Target: Poisson's ratio of Ga3In3As4P2 (C222) equal to 0.3139, within 0.0008. The share of Ga replaced by Al needed is found from MACE-MPA-0 calculations in MACE. Runs are possible only at the following settings: 0, 33.3, 66.7 and 100 %.

The first run is made at 33.3 %. Result: 0.3086. Below target. To learn the direction, 100 % is tried next: 0.3164. By a straight line through the two latest results, the target lies at about 79 %. The run at 66.7 %, nearest to it, gives 0.3123. No available setting reaches 0.3139 within the tolerance. The target falls between the results at 66.7 % and 100 %, two neighbouring settings. Of these, 66.7 % is closer, with 0.3123. A linear estimate between the two results places the target at about 80 %.